# Dependence of the density of GePbCS (P3m1) on the biaxial strain in the (0001) plane

For GePbCS (P3m1), the biaxial strain in the (0001) plane is varied until the calculated density equals 6.55 g/cm³ within 0.01 g/cm³. All runs use PBE+D3 in CP2K. Calculations are available only at the settings -1.5, -1, -0.5 and 0 %.

The initial run is made at 0 % and gives 6.46 g/cm³.

At this stage the value was too low. It is known that stretching a crystal usually lowers its density. The search therefore turned to -1 %, and the result was 6.55 g/cm³.

The result falls within the tolerance, which ends the search after two runs.